The aim is to find, among 14 films that contain arsenic, one with an ionisation energy of 5.49 eV within 0.02 eV. Candidates are calculated one after the other with HSE06@PBE in GPAW. All calculations start from structures relaxed with PBEsol.

For each candidate, the band gap from earlier calculations is given in the table.

| candidate | crystal structure | film | band gap (eV) |
|---|---|---|---|
| AlGa2As2P(11-20) | P3m1 | 7.9 Å | 1.74 |
| Al2InSbAs2(100) | Imm2 | 6.3 Å | 0.70 |
| Al4GaAs5(100) | Imm2 | 8.0 Å | 1.77 |
| Al5AsP4(100) | I-4 | 4.4 Å | 0.66 |
| Al2Ga3As5(010) | Cm | 4.0 Å | 2.36 |
| AlGa4InAs2P4(010) | Cm | 5.9 Å | 0.71 |
| Zn2AsI(11-20) | P3m1 | 8.3 Å | 2.42 |
| GaIn3As2P2(010) | Cm | 4.2 Å | 2.28 |
| Ga3AsP2(010) | Imm2 | 5.8 Å | 0.74 |
| Al2AsP(11-20) | R3m | 5.9 Å | 0.96 |
| In5As2P3(110) | – | 10 Å, As at the surface | 1.53 |
| Al2InAsP2(010) | Imm2 | 12.0 Å | 1.42 |
| Ga3SbAs2(100) | C2 | 6.2 Å | 0.65 |
| Al3InAs4(010) | Cm | 4.1 Å | 2.45 |

Since earlier results for films that contain arsenic mostly pair a larger band gap with a higher ionisation energy, the candidates are chosen accordingly.

Starting with Al3InAs4(010), the result is 5.90 eV. The value is too high, so we turn to Al2AsP(11-20), whose band gap is smaller at 0.96 eV. Its result is 5.87 eV. Above the target, the search moves to a smaller band gap and takes Ga3SbAs2(100) (0.65 eV). This gives 5.22 eV. From a straight line through the two latest results, the target corresponds to a band gap of roughly 0.78 eV. Among the remaining crystals, Ga3AsP2(010) (0.74 eV) is closest. Its result is 5.50 eV. The crystal matches the target value 5.49 eV within the tolerance, which ends the search.